This section reports on a search for the biaxial strain in its plane at which WS2 (single layer) attains a band gap of 1.848 eV, with a tolerance of 0.050 eV. All runs use GFN1-xTB in tblite. Only the settings 0, +1, +2 and +3 % are open to calculation in the present work.

The initial run was made at +1 % and produced 1.942 eV. The result lies above the target. Since one run alone does not indicate the direction of change, a further calculation was performed at +2 %. It gave 1.684 eV. Between the neighbouring settings +1 % and +2 % the result passes the target of 1.848 eV, yet neither setting lies within the tolerance. The nearest result is that of +1 %, namely 1.942 eV. Interpolating linearly, the target would be reached at roughly +1.4 %.